We look for the share of Mo replaced by V at which the lattice parameter a of Mo (bcc) reaches 2.955 Å, within 0.009 Å, and answer this with PET-OMAD-S calculations in UPET. At present the workflow accepts just the settings 0, 25, 50, 75 and 100 %.

The first result is 2.998 Å, at 75 %. This is too high, and one run does not show which way to go, so we make a second run at 50 %. It gives 3.036 Å.

We moved the wrong way. A run on the other side, at 100 %, gives 2.958 Å. The value is close enough to 2.955 Å, so no further runs follow.

All runs so far appear in the following table in the order in which they were made.

| share replaced (%) | a (Å) |
|---|---|
| 75 | 2.998 |
| 50 | 3.036 |
| 100 | 2.958 |